### Finding the strain along [0001] under uniaxial stress that gives Al3NO3 (R-3m) a chosen maximum zone-centre phonon frequency without LO shift

At what strain along [0001] under uniaxial stress does the maximum zone-centre phonon frequency without LO shift of Al3NO3 (R-3m) come to 845.02 cm⁻¹, within 2.00 cm⁻¹? I answered this with PBEsol calculations in VASP 6.6.1. Only a fixed set of settings was available for the calculations, namely -1, 0, +1 and +2 %, so the answer has to be one of these.

Starting at 0 % gives a value of 861.63 cm⁻¹. The result is too high, and a second point is needed to know which way to go. At +2 % the value is 829.23 cm⁻¹. A straight line through the last two runs reaches the target at about +1.0 %. The nearest available setting is +1 %, which gives 845.33 cm⁻¹. This is close enough to 845.02 cm⁻¹ to meet the tolerance, and so the search ended.